Target: an electron affinity of 3.50 eV, within 0.05 eV, among 8 films that contain aluminium. Each candidate is calculated in turn with PBE+D3(BJ) in CP2K 2026.2. The geometries used here come from an earlier relaxation with PBEsol. Earlier calculations give the following values of band gap for the candidates.

| candidate | crystal structure | film | band gap (eV) |
|---|---|---|---|
| AlGaO3(11-20) | R3c | 7.3 Å | 2.26 |
| AlInAg2Se4(100) | I-4 | 12.0 Å | 0.44 |
| Al2Ga2SbAs3(11-20) | R3m | 10.2 Å | 0.52 |
| Al2Ga2InSb5(11-20) | R3m | 4.4 Å | 1.20 |
| AlGaInAs3(11-20) | P3m1 | 8.2 Å | 1.12 |
| AlBPN(010) | Cm | 7.7 Å | 0.44 |
| AlGaInP3(010) | Imm2 | 4.0 Å | 1.73 |
| GaAlN2(100) | Pmn2_1 | 6.3 Å | 2.38 |

Among films that contain aluminium, a larger band gap has mostly gone with a smaller electron affinity in earlier results. The choice is guided by this. AlGaInP3(010) is calculated first. Its electron affinity comes out as 3.82 eV. Above target, so the next candidate has a larger band gap: AlGaO3(11-20) at 2.26 eV, giving 4.88 eV. The result for AlGaO3(11-20) moved away from the target, against the rule of thumb. So the band gap is not all that counts. The search continues. Since the last value exceeds the target, a candidate with a larger band gap is chosen. GaAlN2(100) (2.38 eV) gives 3.53 eV. This crystal is the one sought, and the search ends.